Among 8 crystals of space group R-3m that contain platinum, we look for one with a maximum zone-centre phonon frequency without LO shift of 256.6 cm⁻¹, to within 10.0 cm⁻¹. Candidates are calculated one after another with SevenNet-0 in SevenNet. From earlier calculations, the candidates have the following bulk moduli:

```
candidate	bulk modulus (GPa)
CuPtO2	152.9
Al4Ni2PtRu	178.4
Al4AgPtRu2	170.9
MgPtO2	91.6
Fe2NiPt	194.2
Nb7Pt6	205.9
FeNi2Pt	235.7
Ni4PtSi10	153.4
```

The choice of candidate rests on a trend from earlier results for crystals of space group R-3m that contain platinum. Those with a higher bulk modulus mostly show a lower maximum zone-centre phonon frequency without LO shift.

The calculation for MgPtO2, the first candidate, gives 580.9 cm⁻¹. This is too high, so the next candidate has a higher bulk modulus: Al4Ni2PtRu, at 178.4 GPa. It gives 295.6 cm⁻¹. From a straight line through the two latest results, the target lies at a bulk modulus of roughly 190.3 GPa. We take Fe2NiPt, with 194.2 GPa, and obtain 312.2 cm⁻¹. Against the rule of thumb, Fe2NiPt moved the value away from the target. The bulk modulus alone does not decide the outcome. As the result is too high, Nb7Pt6 is taken next, its bulk modulus of 205.9 GPa being higher. The calculation gives 249.8 cm⁻¹. That meets the tolerance. The search ends here after four runs.